The question here is at which pressure the density of WMoO4 (Cm) comes to 8.901 g/cm³, to within 0.020 g/cm³. Calculations with PET-OMAD-S+D3(BJ) in UPET 0.3.1 are used to find it. For this question, results are available only for 0, 1, 2, 3 and 4 GPa.

We begin at 0 GPa, which gives 8.498 g/cm³. We know that pressure raises the density. With the current value too low, this points to 1 GPa as the next setting, and the run there gives 8.648 g/cm³.

By a linear estimate through the last two runs, the target lies near 2.7 GPa. The run at 3 GPa, the nearest available setting, gives 8.895 g/cm³. With this, the target of 8.901 g/cm³ is met within the tolerance, and we stop.